**Search for the biaxial strain in the (10-10) plane that gives YZnGaO4 (R3m) the wanted in-plane stress**

The aim is to find the biaxial strain in the (10-10) plane at which YZnGaO4 (R3m) has an in-plane stress of -3.04 GPa (within 0.30 GPa), using SevenNet-0 calculations carried out with SevenNet. At -1.6, -0.8, +0.8 and +1.6 %, and at no other setting, runs could be performed.

At +0.8 %, the initial value is 1.57 GPa. The value obtained so far is too high. Since more stretching needs more tensile stress, the next run uses -1.6 %, which gives -3.14 GPa. That is close enough to -3.04 GPa, and the search concludes after two runs. To obtain -3.04 GPa exactly, interpolation between the runs suggests a setting of about -1.549 %.